This search looks for the share of Zn replaced by Mg that brings the volume per atom of Zn2SiGeN4 (P2_1) to 10.96 Å³, to within 0.02 Å³, using r2SCAN calculations in VASP 6.6.1. The set of permitted settings is limited to 0, 25, 50, 75 and 100 %.

The search starts at 100 %, where the result is 11.13 Å³. With the first run at an end of the range and its value too high, only one direction is left to explore. The workflow continues with 75 %: 11.05 Å³.

The last two runs define a straight line that meets the target at about 47 %. The nearest possible setting, 50 %, yields 10.97 Å³. The target of 10.96 Å³ is met within the tolerance after three runs.